The question is at which pressure the density of NaSn2BiO6 (P4mm) reaches 6.95 g/cm³, within 0.01 g/cm³. Calculations with r2SCAN in VASP answer it. Only the settings 0, 1.5, 3 and 4.5 GPa are available for runs.

Starting at 1.5 GPa gives a value of 7.03 g/cm³. It is known that pressure raises the density. The value reached so far is too high. The next run therefore uses 0 GPa. Its result is 6.95 g/cm³. This meets the target. The answer is 0 GPa, with a value of 6.95 g/cm³. The search took two runs.